Thickness of a film with (11-20) faces needed to reach a target mean nearest-neighbour distance in NbVCN (P3m1)

We look for the thickness of a film with (11-20) faces at which the mean nearest-neighbour distance of NbVCN (P3m1) equals 2.0206 Å, allowing a tolerance of 0.0020 Å. The answer comes from calculations with PBEsol in VASP. The data set covers the settings 4.3, 5.8, 7.2 and 8.7 Å and no others.

A first calculation at 4.3 Å yields 1.9826 Å. Run one used an extreme setting and fell short of the target. With only one direction left to try, 5.8 Å came next and gave 1.9838 Å. Going on in the same direction, the next calculation is at 7.2 Å. It gives 2.0093 Å. Since the last step helped but fell short, we move further, to 8.7 Å, where the value is 2.0196 Å. This is close enough to 2.0206 Å to stop, after four runs in total.